**Determination of the strain along [001] under uniaxial stress that gives ZrO2 (Pca2_1) a prescribed minimum direct gap**

The aim is to establish the strain along [001] under uniaxial stress for which the minimum direct gap of ZrO2 (Pca2_1) lies within 0.01 eV of 3.80 eV. To this end, runs at several settings were made with PBEsol in SIESTA 5.4.2. Before these calculations, the structures were relaxed with a different method, PBE. It should be understood that results can be obtained solely at 0, +0.75, +1.5 and +2.25 %.

The first run, at 0 %, gives 3.83 eV.

A value that is too high at the extreme setting used first confines the search to one side. Accordingly, the next run is made at +1.5 % and gives 3.77 eV.

According to a straight line through the last two points, the target lies at about +0.75 %. Of the available settings, +0.75 % is nearest. It yields 3.80 eV.

The deviation from the target is within the tolerance, and the search ends here.